**The Debye temperature of crystals that contain tellurium: locating a target value**

The question to be answered is which of 11 crystals that contain tellurium has a Debye temperature of 366.07 K, within 8.00 K. The Debye temperature is calculated for one candidate at a time with HSE06 in the unnamed plane-wave code. For all candidates, the mean atomic mass is known in advance. The values are as follows.

```json
[
  {"candidate": "Ga2CuAgTe3Se (P1)", "mean atomic mass (u)": 96.6},
  {"candidate": "Zn2AlAuTe4 (I-42m)", "mean atomic mass (u)": 108.1},
  {"candidate": "ZnAl2Te4 (P-42m)", "mean atomic mass (u)": 90.0},
  {"candidate": "MgCdTe2 (P-4m2)", "mean atomic mass (u)": 98.0},
  {"candidate": "Mg6TeSe5 (C2/m)", "mean atomic mass (u)": 55.7},
  {"candidate": "Zn3Be3TeSe5 (Cm)", "mean atomic mass (u)": 62.1},
  {"candidate": "TeSeO6 (R-3)", "mean atomic mass (u)": 37.8},
  {"candidate": "MgTe (R3m)", "mean atomic mass (u)": 76.0},
  {"candidate": "Mg2Cd2Te3S (Cm)", "mean atomic mass (u)": 86.0},
  {"candidate": "Mg2Cd3Te5 (I-4m2)", "mean atomic mass (u)": 102.4},
  {"candidate": "Al2HgTe4 (P-42m)", "mean atomic mass (u)": 109.3}
]
```

Earlier results for crystals that contain tellurium show that those with a higher mean atomic mass mostly have a lower Debye temperature. This is used to guide the choice of the next candidate.

1. The first candidate is MgTe, and its Debye temperature is found to be 194.80 K.
2. The value lies below the target. A candidate with a lower mean atomic mass is therefore needed, and Zn3Be3TeSe5, with 62.1 u, is calculated, giving 326.11 K.
3. The linear estimate from the last two results is a mean atomic mass of about 57.9 u. Since Mg6TeSe5, at 55.7 u, is the closest candidate remaining, it is calculated next, giving 371.02 K.

This result is within the tolerance of the target, so the search among the crystals is complete.